Question: which of 11 crystals that contain silicon has a density of 5.22 g/cm³, within 0.20 g/cm³? The density is calculated one candidate at a time with vdW-DF-C09 in SIESTA.

Each candidate's mean atomic mass is known in advance, as follows:

| candidate | structure | mean atomic mass (u) |
|---|---|---|
| Ca3SiO | Pm-3m | 32.86 |
| SiPbSb2 | R3m | 119.70 |
| Si2CO6 | C2 | 18.24 |
| CdSiAsCl | P3m1 | 62.72 |
| LiSiNO | Pca2_1 | 16.26 |
| SiSn | Pmma | 73.40 |
| SiGePb2O8 | C2/m | 53.59 |
| PdSi | P2_13 | 67.25 |
| SiGe3Sn2N8 | Pm | 42.53 |
| Si3Sn4Pb | Cm | 95.79 |
| ZrSi3O8 | C2/m | 25.29 |

In earlier results for crystals that contain silicon, mean atomic mass and density mostly rise together: a higher mean atomic mass goes with a higher density. The next candidate is chosen on that basis.

1. The search starts at SiPbSb2, which gives a density of 5.74 g/cm³.
2. The result is too high. Moving to a lower mean atomic mass, SiSn at 73.40 u gives 4.46 g/cm³.
3. A linear estimate puts the target at a mean atomic mass of about 100.89 u. Si3Sn4Pb comes nearest with 95.79 u and yields 5.27 g/cm³.

This crystal meets the target within the tolerance. The search stops here.